This example shows how to search for the biaxial strain in the (001) plane that brings the density of Si3GeO8 (C2) to 2.66 g/cm³, within 0.01 g/cm³. Each run is a SevenNet-l3i5 calculation in SevenNet 0.13.0. You cannot pick any setting you like, though. A run can be carried out at -2, -1, 0, +1 and +2 % only.

A first run at 0 % returns 2.55 g/cm³.

So far the value is too low. Since stretching a crystal usually lowers its density, the next setting to try is −2 %, which gives 2.66 g/cm³. This is within the tolerance, so the search ends here.